**A prescribed density for Co2Ni2RuSi10 (R3m) and the biaxial strain in the (0001) plane required to reach it**

It is asked at which biaxial strain in the (0001) plane the density of Co2Ni2RuSi10 (R3m) reaches 5.08 g/cm³, within 0.01 g/cm³. The question is answered by calculations with MACE-MPA-0 in MACE. The settings open to calculation are restricted to -3.6, -2.4, -1.2 and 0 %.

The first run, at 0 %, gives 5.03 g/cm³. Because the current result is too low and stretching a crystal usually lowers its density, the search proceeds to -2.4 %. The value found there is 5.14 g/cm³. A straight line through the last two runs reaches the target at about -1.1 %. The nearest available setting is -1.2 %, which gives 5.09 g/cm³. This value lies within the tolerance of the target, so the search is concluded after three runs.